**Screening crystals that contain niobium for a target density of states near the Fermi level**

The aim is to find which of 12 crystals that contain niobium has a density of states near the Fermi level of 1.409 states/eV per atom, within 0.020 states/eV per atom. The density of states near the Fermi level is calculated for one candidate at a time with PBEsol in Quantum ESPRESSO 7.5.

The following values of the volume per atom come from earlier calculations on the candidates.

| candidate | structure | volume per atom (Å³) |
|---|---|---|
| Nb2WCN2 | P3m1 | 10.560 |
| TaNb | R-3m | 17.994 |
| NbMnC2 | P6_3/mmc | 9.463 |
| Nb4VC2N3 | P-6m2 | 10.459 |
| Ti2NbVSi4 | Pmmm | 14.104 |
| NbW | Fd-3m | 16.391 |
| Ti3NbN4 | Pm-3m | 9.637 |
| NbMo | Cmme | 16.292 |
| Ta2NbVN4 | Pmm2 | 10.122 |
| Ti2NbCN2 | P3m1 | 9.900 |
| NbV2CN2 | Pm | 10.081 |
| Zr2TaNb2N5 | R3m | 10.957 |

Among crystals that contain niobium, a larger volume per atom has mostly gone with a higher density of states near the Fermi level in earlier results. The choice of candidates follows this trend.

The first calculation, for NbMnC2, yields a density of states near the Fermi level of 0.416 states/eV per atom. The value falls short of the target, so the search moves to a larger volume per atom. NbW, at 16.391 Å³, gives 0.616 states/eV per atom. Since the value is below the target, a crystal with a larger volume per atom is chosen next. This is TaNb (17.994 Å³), which gives 1.415 states/eV per atom. This is within the tolerance. The search ends after three runs with this crystal.